The task: among 9 crystals of three elements, find one with a minimum optical phonon frequency of 76.90 cm⁻¹, give or take 3.00 cm⁻¹. Each candidate is calculated separately with PET-OMat-S, using UPET. For each candidate, the bulk modulus is known from earlier calculations and is shown in the table.

| candidate | structure | bulk modulus (GPa) |
|---|---|---|
| CoPdB2 | Pmn2_1 | 236.5 |
| Nb3VP4 | Pmm2 | 172.4 |
| Ni6Cu2C | Fm-3m | 197.6 |
| VCr5Co4 | P4/mmm | 167.7 |
| Ni6Si2C | P-62m | 218.2 |
| Al2NiCu | P-6m2 | 122.9 |
| GaCuS2 | I-42d | 75.5 |
| LaPd2Si3 | P6/mmm | 108.2 |
| MnPtTe2 | P-3m1 | 80.1 |

To choose the next candidate, we use a trend from earlier results for crystals of three elements: where the bulk modulus is higher, the minimum optical phonon frequency is mostly higher too.

Starting with CoPdB2, we get 131.97 cm⁻¹. That's above the target. Next is VCr5Co4, whose bulk modulus is lower at 167.7 GPa, and it gives 81.39 cm⁻¹. Since the result exceeds the target, the next candidate has a lower bulk modulus. This is Al2NiCu (122.9 GPa), which gives 121.44 cm⁻¹. The value for Al2NiCu went the wrong way. This shows that the bulk modulus is only a rough guide. Since the result exceeds the target, the next candidate has a lower bulk modulus. This is GaCuS2 (75.5 GPa), which gives 75.89 cm⁻¹. That meets the target: GaCuS2 gives 75.89 cm⁻¹, close enough to 76.90 cm⁻¹. The search took four runs.